# Finding the biaxial strain in the (0001) plane for a set density in Pt6Si2Ge (P-62m)

Runs with PBE in GPAW 26.7.0 determine the biaxial strain in the (0001) plane at which Pt6Si2Ge (P-62m) has a density of 15.77 g/cm³, within 0.01 g/cm³. Runs are possible at -2, -1, 0, +1 and +2 % only.

At +1 %, the first calculation gives 15.66 g/cm³. So far the result is too low, and stretching a crystal usually lowers its density. The next run therefore uses -1 % and yields 15.76 g/cm³. With this result inside the tolerance, the search concludes after two runs.